The aim is to find the biaxial strain in the (11-20) plane at which the Fermi velocity of Au (hcp) reaches 13.64 ×10⁵ m/s, within 0.05 ×10⁵ m/s. This is determined by calculations with r2SCAN in Quantum ESPRESSO 7.5. The geometries were taken from an earlier relaxation with PBE. Runs can be carried out at -1.6, -0.8, 0, +0.8 and +1.6 % and at no other settings.

The search was started at 0 %, where a value of 13.40 ×10⁵ m/s was obtained. Being below the target, this value calls for a second run to show which way to go. At +0.8 %, 13.66 ×10⁵ m/s was obtained. The target of 13.64 ×10⁵ m/s is thereby met within the tolerance, and the search was stopped.